This memo reports a search for the strain along [100] under uniaxial stress at which Ni2PdPt (C2/m) has a mean nearest-neighbour distance of 2.581 Å, to within 0.003 Å. All runs use EAM in LAMMPS. Runs are available only at -2, -1, 0, +1 and +2 %.

Run 1 was made at +2 % and gave 2.616 Å. Current result: too high. It is known that stretching a crystal usually moves its atoms apart. That points to 0 %, which gives 2.596 Å. The trend is right but the step was too small, so -2 % was tried next, giving 2.559 Å. On a linear estimate the target lies at about -0.8 %. Running at the nearest available setting, -1 %, yields 2.580 Å. The result meets the target (2.581 Å) within tolerance. Search complete.